Among 15 crystals of two elements I want to find one with a longitudinal speed of sound of 3.6 km/s, within 0.2 km/s. The longitudinal speed of sound is computed with PET-OMAD-S in UPET for one candidate after another.

What I have to start with is the mean atomic mass of each candidate, listed below.

| candidate | mean atomic mass (u) |
|---|---|
| GeO2 (Pa-3) | 34.88 |
| NbMo3 (Fm-3m) | 95.19 |
| SrPb (Cmcm) | 147.41 |
| MgTl (CsCl type) | 114.34 |
| BaSe3 (P-42_1m) | 93.56 |
| Si9Sn (R3m) | 37.15 |
| IrPb (NiAs type) | 199.71 |
| AlSb (wurtzite) | 74.37 |
| AuPt (WC type) | 196.03 |
| NbSi (Cmmm) | 60.50 |
| LiAg (CsCl type) | 57.41 |
| TiAs (NiAs type) | 61.39 |
| Ag2Te (P2_1/c) | 114.45 |
| AgIr3 (Cu3Au type) | 171.13 |
| Si9Ge (I-4) | 32.54 |

Among crystals of two elements, a higher mean atomic mass has mostly gone with a lower longitudinal speed of sound in earlier results, so I let that steer the search.

Starting with NbMo3, I get 5.8 km/s. Too high, then. I move to AgIr3, whose mean atomic mass is higher at 171.13 u, and get 4.7 km/s. The result is too high. The next candidate should have a higher mean atomic mass, so I take IrPb, with 199.71 u, and obtain 3.5 km/s. This is near enough to 3.6 km/s, and I take this crystal as the one sought.